The pressure at which LuYSi2O7 (C2) has a lattice parameter c of 4.739 Å (tolerance 0.003 Å) is determined from a series of PBEsol calculations with VASP. Calculations are available only at 0, 1.5, 3, 4.5 and 6 GPa.

At 6 GPa, the calculation yields 4.674 Å. It is known that pressure usually shortens the lattice parameters. As the value so far is too low, the search continued with 3 GPa. The result was 4.704 Å. By a linear estimate from the two latest runs, the target lies at about -0.5 GPa. The run is made at 0 GPa, the nearest possible setting, and gives 4.739 Å. This is within the tolerance of the target, and the search ends.